At what biaxial strain in the (0001) plane does the minimum direct gap of MoSeS (P-3m1) reach 0.79 eV, within 0.02 eV? Calculations with rev-vdW-DF2 in VASP 6.6.1 answer the question. The calculations could be run only at -1.6, -0.8, 0, +0.8 and +1.6 %.

The search begins at +1.6 %, which gives 0.62 eV. The first run sat at one end of the range of settings, and its result came out too low. That leaves settings on one side only. The next run, at +0.8 %, gives 0.71 eV. Following a straight line through the last two points leads to about +0.09 %. The nearest setting on offer is 0 %, and it yields 0.80 eV. This meets the target closely enough, and the search ends.